Using VASP 6.6.1 with PBEsol, we search for the strain along [010] under uniaxial stress at which the uniaxial stress of TiMoN (Imma) equals 4.160 GPa to within 0.400 GPa. The settings open to us are limited to -1, -0.5, +0.5 and +1 %, so only these can be considered.

The first run, at −1 %, gives −3.959 GPa. We know that more stretching needs more tensile stress. With the current value too low, this points to +0.5 % as the next setting, and the run there gives 2.027 GPa.

If we draw a straight line through the last two results, it meets the target near +1.03 %. We therefore run at +1 %, the closest available setting, and obtain 3.991 GPa. Since this falls within the tolerance, the search ends after three runs.